### Pressure as a control on the mean nearest-neighbour distance of SiO2 (Pa-3)

We ask at which pressure the mean nearest-neighbour distance of SiO2 (Pa-3) reaches 1.818 Å, within 0.001 Å, and answer this with PBEsol calculations in VASP 6.6.1. It should be kept in mind that the calculations were restricted to 0, 1.5, 3 and 6 GPa.

At 0 GPa, the initial run returns 1.821 Å. The current value is too high, and the physics offers a clear guide here: pressure usually brings the atoms closer together. Following this, the search turns to 1.5 GPa, where the value is 1.818 Å. The value falls within the tolerance, and the search stops here, having used two runs.